Our aim was to find a candidate among 16 crystals of three elements with a minimum direct gap within 0.10 eV of 3.17 eV. The calculations were done one crystal at a time in VASP with r2SCANh. The structures we used were relaxed beforehand with a different method, PBEsol.

Here is the mean atomic mass of each candidate, which is known before the search starts.

```
candidate         structure  mean atomic mass (u)
VTl3Se4               I-43m                   122
SnPbO3                 I4/m                    75
RbCdBr3    cubic perovskite                    88
RbLiS              P6_3/mmc                    41
HgCdSe2                  Cm                   118
GaInAs2                P3m1                    84
PbTeO3               P2_1/m                    77
Cd4HgTe5                R3m                   129
K6Br3N                Fm-3m                    49
HfTiO4                P-4m2                    48
AlGa2N3              P6_3mc                    35
Mg5ZnS6                Cmmm                    32
ScInN2                P-4m2                    47
PbPTe3               P2_1/c                   124
CaCrO4             I4_1/amd                    26
Al2SbAs                P3m1                    63
```

Among crystals of three elements, earlier results show that a smaller minimum direct gap is mostly found where the mean atomic mass is higher. This guided our choice.

1. We started with Al2SbAs, which gives 1.47 eV.
2. That falls short of the target. Moving to a lower mean atomic mass, we tried CaCrO4 at 26 u, which gives 3.23 eV.

So this is the crystal we were looking for.